Which pressure brings the volume per atom of Na4SrTe2F2 (P4/mmm) to 30.43 Å³ within 0.30 Å³? Runs with r2SCAN+D3(BJ) in VASP answer this. Calculations exist for 0, 1, 2 and 4 GPa and for no other settings.

We start at 4 GPa. The result is 23.60 Å³. The value so far is too low. Since pressure lowers the volume per atom, the next setting is 2 GPa. It gives 25.65 Å³.

That is closer, but not there yet. Going further, to 0 GPa, gives 30.47 Å³. This is within the tolerance, so the search ends.